## MgZn3O4 (Pmm2): strain along [100] under uniaxial stress required for a given transverse strain

Task: find the strain along [100] under uniaxial stress that brings the transverse strain of MgZn3O4 (Pmm2) to 0.30 % (tolerance 0.06 %). Method: PBE, program: GPAW 26.7.0. The calculations are restricted to the settings -1.6, -0.8, +0.8 and +1.6 %.

At -1.6 %, the first run yields 0.55 %. The value so far is too high. Since a crystal that is stretched in one direction usually shrinks across it, the next run uses +0.8 %. It gives -0.28 %. A line through the last two points meets the target at about -0.88 %. The run at -0.8 %, the nearest setting, yields 0.28 %. The result lies within the tolerance, and the search stops here, after three runs.

The following table gives all runs in chronological order.

```
strain (%)  transverse strain (%)
-1.6                         0.55
0.8                         -0.28
-0.8                         0.28
```